At which biaxial strain in the (001) plane does the density of BaSrTi2O6 (Cm) reach 5.104 g/cm³, within 0.010 g/cm³? We answer this with PET-OMat-S calculations in UPET 0.3.1. We can run the calculations only at 0, +1.5, +3 and +4.5 %.

Our first run uses +1.5 % and returns 5.306 g/cm³.

With the value too high, we turn to +3 %, because stretching a crystal usually lowers its density. This run gives 5.205 g/cm³.

A straight line through the last two points meets the target at roughly +4.5 %. At +4.5 %, the nearest setting, we get 5.109 g/cm³.

The result falls within the tolerance, and we stop after three runs.